The search runs over 11 crystals with the spinel structure. The target Debye temperature is 363.7 K, within 10.0 K. One candidate at a time gets a SevenNet-0 calculation in SevenNet 0.13.0. From earlier calculations, we already know the mean nearest-neighbour distance of each candidate. Here they are.

| candidate | mean nearest-neighbour distance (Å) |
|---|---|
| LiMn2Se4 | 2.52 |
| Ni2CuS4 | 2.27 |
| Cr2NiS4 | 2.24 |
| Sc2ZnO4 | 2.08 |
| ZnIn2O4 | 2.10 |
| ZnGa2O4 | 2.01 |
| In2FeO4 | 2.12 |
| Sc2CdO4 | 2.15 |
| La2CdS4 | 2.72 |
| MgIn2O4 | 2.10 |
| ZnAl2O4 | 1.94 |

Earlier results for crystals with the spinel structure show a trend. Those with a larger mean nearest-neighbour distance mostly have a lower Debye temperature. We use this to guide the choice.

The first candidate is Cr2NiS4. Its Debye temperature comes out at 340.3 K. The result is too low, so the next mean nearest-neighbour distance should be smaller. In2FeO4 has 2.12 Å. It gives 358.8 K. That result falls inside the tolerance. The search ends here with this crystal, after two runs.